Goal: the share of Ga replaced by Al at which Ga2Au (antifluorite) has a volume per atom of 19.932 Å³, within 0.070 Å³. Calculations with PBE in the unnamed code. Runs are possible only at 0, 25, 62.5, 87.5 and 100 %.

Run 1, at 100 %, gives 18.562 Å³. Too low at the first run, which used the outermost setting. The next run therefore uses 87.5 % and gives 18.640 Å³. The last step helped but fell short, so 62.5 % is next, giving 18.801 Å³. Moving further the same way, to 25 %: 19.583 Å³. The last two points, joined by a straight line, give about 8 %. Closest available is 0 %, giving 19.945 Å³. The target of 19.932 Å³ is met within tolerance, so the search stops here.